# Finding the biaxial strain in the (100) plane at which SnO (Pmn2_1) reaches a target density

Calculations with r2SCAN+rVV10 in VASP 6.6.1 determine at which biaxial strain in the (100) plane the density of SnO (Pmn2_1) reaches 6.09 g/cm³ within 0.01 g/cm³. The accessible settings are limited to -1.5, -1, -0.5 and 0 %.

The calculation at 0 % comes first and gives 5.93 g/cm³. The current value is too low, and stretching a crystal usually lowers its density. Accordingly, -1 % is tried next and yields 6.04 g/cm³. From a straight line through the last two results, the target lies at about -1.45 %. We run at -1.5 %, the nearest setting available, and obtain 6.09 g/cm³. This meets the target within tolerance, which ends the search.